# Finding the share of P replaced by As that gives NaPH6 (R-3m) a chosen mean nearest-neighbour distance

At what share of P replaced by As does the mean nearest-neighbour distance of NaPH6 (R-3m) come to 1.62 Å, within 0.01 Å? I answered this with PET-OMat-S calculations in UPET 0.3.1. Because the available runs cover just 0, 33.3, 66.7 and 100 %, the question can only be answered to the resolution of these settings.

Starting at 66.7 % gives a value of 1.70 Å. The result is too high, and a second point is needed to know which way to go. At 100 % the value is 1.74 Å.

A linear estimate from the last two runs puts the target at roughly 0 %, so the next run was at 0 %, the closest setting available. It gives 1.62 Å. The result is within the tolerance of the target, so the search finished after three runs.